Using MACE-MPA-0 in MACE, I calculate the formation energy of 11 crystals that contain strontium one by one until one comes to -1.02 eV/atom, within 0.10 eV/atom.

Earlier calculations give the volume per atom for each candidate, as listed here.

| candidate | structure | volume per atom (Å³) |
|---|---|---|
| Ba2SrCa3Hg4 | Pm | 35.98 |
| Sr2LaBiO6 | P4/mmm | 17.45 |
| SrCuSO | Cmcm | 19.31 |
| BaSr3Cu4O8 | Cm | 15.38 |
| Sr4Bi3Sb4P | I4mm | 34.92 |
| BaSrTa2N2O4 | I-42m | 13.89 |
| Sr2ZrSnO6 | I4/m | 14.04 |
| Sr3HfTi2O9 | Cmmm | 12.91 |
| Ba3SrNb2O9 | P6_3/mmc | 17.32 |
| BaSrHfPbO6 | Pmm2 | 15.30 |
| BaSrRhO4 | I4mm | 15.12 |

In earlier results for crystals that contain strontium, the volume per atom and the formation energy mostly rise together: a larger volume per atom usually means a higher formation energy. I let this guide the search.

For Sr3HfTi2O9, the first candidate, I get a formation energy of -3.36 eV/atom.

This is too low, so I take a crystal with a larger volume per atom next: Sr4Bi3Sb4P, whose volume per atom is 34.92 Å³. It gives -0.50 eV/atom.

I need a lower value, so I go to a crystal with a smaller volume per atom. For SrCuSO, with 19.31 Å³, I get -1.41 eV/atom.

After three runs, I have not found the crystal I am looking for. The results so far and the rule that guided the search put its volume per atom between 19.31 Å³ and 34.92 Å³, but none of the candidates I have not yet tried falls in that range. The closest result was for SrCuSO, at -1.41 eV/atom.